Which of 11 crystals that contain lanthanum has a mean nearest-neighbour distance of 2.158 Å, within 0.030 Å? We calculate the mean nearest-neighbour distance for one candidate at a time, using MACE-MPA-0 in MACE.

Each candidate comes with a known mean atomic mass, as listed here.

```
candidate          mean atomic mass (u)
LaAl7Au3 (R-3c)                      84
KLaSn2O6 (I-42m)                     51
LaFe2AsN (Cmcm)                      68
LaYCu2O4 (P2/m)                      52
La2FeBiO6 (P-6m2)                    64
La3AlO6 (P3m1)                       54
LaAu2 (Imma)                        178
Ca2LaTaO6 (I4/m)                     50
La2CuP2Se (P-6m2)                    80
Ba3La2Bi3 (P-4m2)                   165
KLaTi2O6 (Pmm2)                      37
```

We can make use of earlier results for crystals that contain lanthanum. In those, the mean atomic mass and the mean nearest-neighbour distance mostly rise together, so a higher mean atomic mass points to a larger mean nearest-neighbour distance. The first candidate is La2FeBiO6, which gives 2.197 Å. That is too high, so next we pick a crystal with a lower mean atomic mass: La3AlO6, at 54 u. It gives 2.258 Å. With La3AlO6 we moved away from the target, not toward it. The mean atomic mass is a guide, not a rule, so the search continues. We are above the target, so the next crystal should have a lower mean atomic mass. Ca2LaTaO6 fits, with 50 u, and gives 2.139 Å. This is within the tolerance of the target, so this crystal is the one we were looking for.